For Pb2SeS (R-3m), the biaxial strain in the (0001) plane giving a density of 7.606 g/cm³ within 0.010 g/cm³ is located by calculations with PBE in CP2K. Runs can be performed at -1.5, -0.75, 0, +0.75 and +1.5 %, and at no other setting.

Run 1 is made at 0 % and gives 7.539 g/cm³. It is known that stretching a crystal usually lowers its density. As the value was too low, the search moved to -0.75 %, and the result was 7.599 g/cm³. The deviation from the target is within the tolerance. The search therefore ends.